## A step-by-step search among crystals of three elements for a target maximum zone-centre phonon frequency without LO shift

Here is our question. Which of 11 crystals of three elements has a maximum zone-centre phonon frequency without LO shift of 207.90 cm⁻¹, within 20.00 cm⁻¹? We calculate the maximum zone-centre phonon frequency without LO shift for one candidate at a time, using SevenNet-0 in SevenNet.

For each candidate, the mean nearest-neighbour distance has been calculated before. These values are collected below.

\begin{tabular}{lr}
\hline
candidate & mean nearest-neighbour distance (Å) \\
\hline
Al6P5N (C222) & 2.195 \\
Li3AgO3 (P4\_2/mnm) & 1.964 \\
MnCr2As3 (P-3m1) & 2.509 \\
TiBiO3 (R3m) & 2.055 \\
Co3Ni3Ir (R3m) & 2.487 \\
MoSiGe (Cmcm) & 2.623 \\
Sc2AlN3 (C2/m) & 2.140 \\
TiTaMo2 (Imm2) & 2.746 \\
HfAlC2 (R-3m) & 2.213 \\
ScInO3 (P2/m) & 2.101 \\
ZnSnO2 (Pmmn) & 2.133 \\
\hline
\end{tabular}

We can use earlier results for crystals of three elements. In these, a larger mean nearest-neighbour distance usually comes with a lower maximum zone-centre phonon frequency without LO shift. So the mean nearest-neighbour distance helps us choose. First we calculate Sc2AlN3. The result is 765.07 cm⁻¹. The target is lower than this. We move to a crystal with a larger mean nearest-neighbour distance. That is MoSiGe, at 2.623 Å. The result is 330.02 cm⁻¹. The result is above what we want. We turn to TiTaMo2, which has a larger mean nearest-neighbour distance of 2.746 Å. Its calculation gives 207.81 cm⁻¹. This is the crystal we were looking for. The search stops here.